Out of 14 crystals of space group R3m, we want one whose maximum zone-centre phonon frequency without LO shift comes to 381.21 cm⁻¹, with a tolerance of 20.00 cm⁻¹. The maximum zone-centre phonon frequency without LO shift is computed with PET-OMat-S in UPET, one candidate after another. From earlier calculations we already know the bulk modulus of every candidate. The values are collected here:

```
candidate   bulk modulus (GPa)
Ta4Nb3C7                   302
Hf6TaC4N3                  250
Li4In2CoAg                  48
ZnCd4Te3S2                  41
In7As3P4                    53
Cd6HgTe7                    34
NaTiNCl                     68
InNi2BiSb2                  71
Y2ScInN4                   162
Al3GaSb3As                  51
GeSn4Te4S                   28
TaSi6C7                    203
MgBe3HgS5                   69
YZnFeO4                    144
```

Earlier results for crystals of space group R3m show that those with a higher bulk modulus mostly have a higher maximum zone-centre phonon frequency without LO shift. We use this to guide the choice.

First we calculate MgBe3HgS5 and get 629.78 cm⁻¹.

That is too high, so we move to a crystal with a lower bulk modulus: GeSn4Te4S, at 28 GPa. It gives 195.62 cm⁻¹.

A straight line through the last two results puts the target at a bulk modulus of about 46 GPa. Among the remaining candidates, Li4In2CoAg comes nearest (48 GPa), and it gives 369.82 cm⁻¹.

This crystal meets the target of 381.21 cm⁻¹ within the tolerance, so we stop after three runs.